Out of 10 crystals of space group Immm, one is sought whose density equals 6.3 g/cm³ within 0.4 g/cm³. The density is computed candidate by candidate with r2SCAN+rVV10 in VASP.

The table below lists the candidates together with their mean atomic mass, which is already known.

| candidate | mean atomic mass (u) |
|---|---|
| AlW3 | 144.6 |
| MgSn2S3 | 59.7 |
| CuBiO2 | 76.1 |
| Hf2GeSnO8 | 56.4 |
| SiGe2SnO8 | 35.0 |
| Li2PdO2 | 30.5 |
| Ag2PdO2 | 70.8 |
| TaPd2 | 131.3 |
| SiGeSn2O8 | 38.8 |
| SnPb2Se2S | 120.5 |

Earlier work on crystals of space group Immm links the mean atomic mass to the density. Where the mean atomic mass is higher, the density is mostly higher as well. This guides the selection. The calculation begins with Li2PdO2 and yields 4.9 g/cm³. Since the result is too low, a candidate with a higher mean atomic mass is chosen. SiGeSn2O8 has a mean atomic mass of 38.8 u and gives 6.3 g/cm³. With this result the sought crystal is found. The search is complete.